## Candidates among crystals that contain tellurium for a specified bulk modulus

Which of 15 crystals that contain tellurium has a bulk modulus of 89.6 GPa, within 2.0 GPa? I calculate the bulk modulus one candidate at a time with Stillinger-Weber in LAMMPS 22 Jul 2025. For each candidate, the mean nearest-neighbour distance is already known from earlier calculations:

```
candidate      structure  mean nearest-neighbour distance (Å)
Zn3CdTeSe3           R3m                                 2.52
Hg4Te2SeS           P3m1                                 2.65
Zn5Te3S2             R3m                                 2.47
Cd4Hg4TeSe4S3        R3m                                 2.58
Cd5HgTe5S             Cm                                 2.71
Zn5HgTe3S3          P3m1                                 2.48
Zn6Te2Se3S            C2                                 2.46
Zn5Te2Se2S           R3m                                 2.47
Zn2Cd2TeSe2S         R3m                                 2.51
Zn4CdTe4Se          Imm2                                 2.59
Zn2CdHgTe4         P-42m                                 2.69
ZnCd3TeSeS2           Pm                                 2.52
ZnCd2HgTe4            Cm                                 2.72
Zn2TeSe           Pmn2_1                                 2.51
Zn3Cd2HgTe6         P3m1                                 2.69
```

Within crystals that contain tellurium, earlier results link a larger mean nearest-neighbour distance to a lower bulk modulus in most cases. I let this steer the search.

The search begins with Cd5HgTe5S, with a bulk modulus of 45.1 GPa. Since the value falls short, I move to a smaller mean nearest-neighbour distance and choose Zn5Te3S2 (2.47 Å). The result is 88.4 GPa. That puts it within the tolerance of the target, so this is the crystal sought, found after two runs.